At which thickness of a film with (100) faces does the surface energy of TiSi (Cmmm) come to 1.800 J/m², within 0.006 J/m²? We answer this with calculations using MACE-MPA-0 in MACE 0.3.16. The settings available for the runs were 3.6, 5.4, 7.2 and 9 Å, and no others.

Our first run is at 5.4 Å, and it comes out at 1.712 J/m². The value is below the target. With only one run we cannot tell which direction helps, so we try 3.6 Å as well, which gives 1.675 J/m². The last step went the wrong way, so we go to the other side, to 7.2 Å. It gives 1.782 J/m². We are closer, but not there yet, so we continue in the same direction to 9 Å, which gives 1.801 J/m². That is close enough to the target of 1.800 J/m², and the search stops after four runs.